**Finding the share of Ge replaced by Sn that gives GeSeS (P3m1) its wanted density**

At which share of Ge replaced by Sn does the density of GeSeS (P3m1) reach 4.736 g/cm³, within 0.020 g/cm³? Calculations with r2SCAN+D3(BJ)-ATM in the unnamed plane-wave code answer this. The available runs use 0, 33.3, 66.7 and 100 %, and nothing lies in between.

A first run at 33.3 % returns 4.846 g/cm³. The value is too high, but one run cannot tell us the direction. So we try 100 % and obtain 5.114 g/cm³. A linear estimate gives about 6 %. Since 0 % is the nearest available setting, we run it and get 4.727 g/cm³. This meets the target of 4.736 g/cm³ within the tolerance, after three runs in total.